## Tuning the mean nearest-neighbour distance of TiSn3O8 (Immm) by varying the strain along [100] under uniaxial stress

In this example, the strain along [100] under uniaxial stress is sought at which the mean nearest-neighbour distance of TiSn3O8 (Immm) reaches 1.996 Å, within 0.001 Å. The question is answered by calculations with rigid-ion Morse in LAMMPS 22 Jul 2025. The choice of settings is limited, since a run can be set up only at -4.5, -3, -1.5 and 0 %.

At 0 %, the first run gives 2.000 Å. A value that is too high has been obtained. As stretching a crystal usually moves its atoms apart, the next run is made at -3 %. This run yields 1.991 Å. If a straight line is drawn through the last two results, the target is reached at about -1.3 %. The run is made at the nearest available setting, -1.5 %, and gives 1.996 Å. The result is close enough to the target, 1.996 Å, and no further runs are needed. In total, three runs were made.